To locate the shear strain between [010] and [001] that brings the mean nearest-neighbour distance of PbBiClO2 (Cmcm) to 2.4941 Å (tolerance 0.0020 Å), we carried out a series of PBE calculations with GPAW 26.7.0. Calculations are available only at the following settings: 0, +2.25, +4.5 and +6.75 %.

The first setting, 0 %, gives a value of 2.5050 Å.

The first run used the extreme setting and returned a value that was too high. This left settings on a single side of it, of which +2.25 % was tried next. The result was 2.4947 Å. The result is within the tolerance, so no further runs were required.